### On the pressure required for a given minimum direct gap of LiF (rock salt)

The question considered here is which pressure gives LiF (rock salt) a minimum direct gap of 13.87 eV, to within 0.04 eV. It is answered with G0W0@PBEsol calculations carried out in VASP 6.6.1. Prior to these calculations, all structures were relaxed with PBEsol. The set of settings at which calculations were possible is limited to 0, 1.5, 3, 4.5 and 6 GPa.

A first run is made at 0 GPa, giving 13.49 eV. A value that is too low at an extreme setting leaves only one direction open. Accordingly, 3 GPa was examined next, and it gave 13.86 eV. The target is thus reached within the tolerance, and the search ends here.